Which of the crystals of space group C2 has the target effective hole mass?

This search covers 8 crystals of space group C2. The goal is an effective hole mass of 0.86 mₑ within 0.02 mₑ, and we calculate candidates one at a time using GFN1-xTB in tblite 0.8.0. Below is the band gap of each candidate, as found in earlier calculations.

| candidate | band gap (eV) |
|---|---|
| Si5Ge6Sn | 0.37 |
| Si9Ge5 | 0.34 |
| SiGe7Sn2C10 | 2.38 |
| Zr3HfSe7S | 0.54 |
| Si5SnC6 | 1.97 |
| Cd2CuAg3I8 | 2.67 |
| Cd2Cu3AgI8 | 2.58 |
| Zr3HfSe2S6 | 0.74 |

Earlier results for crystals of space group C2 show that those with a larger band gap mostly have a larger effective hole mass, which helps choose where to look next.

The search begins with Zr3HfSe2S6. Its effective hole mass is 0.47 mₑ. That is too low, so a crystal with a larger band gap is next: SiGe7Sn2C10, whose band gap is 2.38 eV. It gives 0.58 mₑ. Too low a value calls for a larger band gap. The candidate Cd2CuAg3I8, with 2.67 eV, is calculated next and gives 0.90 mₑ. From a straight line through the last two results, the target lies at a band gap of about 2.63 eV. The best match left is Cd2Cu3AgI8, with 2.58 eV, and it gives 0.85 mₑ. So this is the one, and no further candidates need checking.